### Setting the band gap of AgI (wurtzite) by adjusting the share of Ag replaced by Li

The aim is to find the share of Ag replaced by Li giving AgI (wurtzite) a band gap of 5.3 eV, accurate to 0.1 eV. Each run is an HSE06@PBE calculation in GPAW 26.7.0. Structures were not relaxed in these runs but taken from a prior relaxation with PBEsol. Any answer must be taken from the settings that can actually be run, which are 0, 16.7, 66.7, 83.3 and 100 %.

Starting at 0 %, the result is 2.5 eV. The first setting tried sits at the edge of the range, and the result was too low. Only settings on one side are left to try. 16.7 % comes next and yields 2.8 eV. The direction was right but the step too short. A run further on, at 66.7 %, gives 4.2 eV.

The result moved towards the target without reaching it, so 83.3 %, further along, is next. It yields 4.6 eV. The last step went the right way but not far enough, so the next run is at 100 %, further on. It gives 5.4 eV. That is within the tolerance, and the search is complete. If we interpolate between the runs, exactly 5.3 eV corresponds to about 97.9 %.